This section asks which of 9 crystals that contain boron reaches a band gap of 0.73 eV, to within 0.10 eV. Candidates are calculated one by one with PBEsol+D3(BJ) in Quantum ESPRESSO. Before these calculations, all structures were relaxed with PBEsol.

The candidates and their known mean atomic masses are listed below.

\begin{tabular}{lrr}
\hline
candidate & structure & mean atomic mass (u) \\
\hline
AlBN2 & R3m & 16.45 \\
La4B2O5 & C2/m & 59.75 \\
La4B2N2O3 & Cm & 59.39 \\
AlB4P4N & R3m & 20.81 \\
AlBSbP & P3m1 & 47.63 \\
GaB3SbAs3 & Pmm2 & 56.08 \\
La4B2N5 & C2/m & 58.84 \\
AlB4Sb4N & R3m & 57.13 \\
CaSnB2O6 & R-3 & 27.64 \\
\hline
\end{tabular}

Within crystals that contain boron, earlier results show a trend. Those whose mean atomic mass is higher mostly have a band gap that is smaller. This trend guides which candidate is taken next.

The first candidate, AlB4Sb4N, gives 0.00 eV.

Since the result is too low, AlBSbP is chosen next for its lower mean atomic mass of 47.63 u. It yields 0.59 eV.

A result that is too low calls for a lower mean atomic mass. The candidate CaSnB2O6 has 27.64 u. It yields 3.92 eV.

The search closes here without a result. The rule that guided it, applied to the values obtained, calls for a mean atomic mass from 27.64 u to 47.63 u. No untried candidate lies in that range. Of the crystals computed, AlBSbP came closest, with 0.59 eV.